### Solving for the pressure at which LiGa2Pd (Heusler) reaches a target lattice parameter a

At which pressure does the lattice parameter a of LiGa2Pd (Heusler) come to 5.927 Å, within 0.010 Å? We answer this with PBEsol calculations in VASP 6.6.1. The search is limited to the settings 0, 5, 10 and 15 GPa.

The first run is at 0 GPa. It gives 6.083 Å.

The value so far is too high. We know that pressure usually shortens the lattice parameters. The next setting is therefore 10 GPa. It gives 5.922 Å.

This is within the tolerance. The search ends.

Between the runs, the value would be exactly 5.927 Å near 9.69 GPa.